# Tuning the lattice parameter c of Se (R-3) by pressure

Using VASP 6.6.1 with HSE06+D3, we change the pressure for Se (R-3) until its lattice parameter c lies within 0.040 Å of 4.375 Å. The available settings are 0, 1.5, 3 and 4.5 GPa, and no others.

Starting point: 0 GPa, giving 4.834 Å.

So far the result is too high, and pressure usually shortens the lattice parameters. The search therefore moves to 1.5 GPa and obtains 4.394 Å.

The result is close enough to 4.375 Å, and the search ends here.